Calculations with G0W0@LDA, performed in ABINIT, are used to determine the strain along [110] under uniaxial stress at which HfO2 (P4_2/mnm) attains a minimum direct gap of 5.84 eV, within 0.01 eV. Structural relaxation preceded these calculations and was performed with PBEsol. Calculations can be carried out only at the following settings: 0, +1, +2 and +3 %.

The initial run is made at +2 % and gives 5.80 eV. This value is too low, and a single run does not show which way to go. A second run is therefore made at 0 %, giving 5.88 eV. The straight line through the two most recent points crosses the target at about +1.0 %. A run at +1 %, the nearest available setting, gives 5.84 eV. This satisfies the tolerance. In total the search comprised three runs.